The question addressed is which pressure gives Pb2AsI (Amm2) a lattice parameter a of 4.5433 Å to within 0.0040 Å. The answer comes from a series of rev-vdW-DF2 calculations in VASP. Calculations are limited to a fixed set of settings, namely 0, 1, 2 and 3 GPa.

The search begins at 0 GPa, where the calculation gives 4.5747 Å. The latest result is too high. The next setting is taken from the side indicated by the fact that pressure usually shortens the lattice parameters, so the search proceeds to 2 GPa, where the value is 4.5146 Å. A straight line through the last two runs reaches the target at about 1.0 GPa. The nearest available setting is 1 GPa, which gives 4.5450 Å. This meets the target within the allowed tolerance, and the search ends with three runs in total.

All of these runs are collected in the following table, in the sequence in which they were carried out.

```
pressure (GPa)	a (Å)
0	4.5747
2	4.5146
1	4.5450
```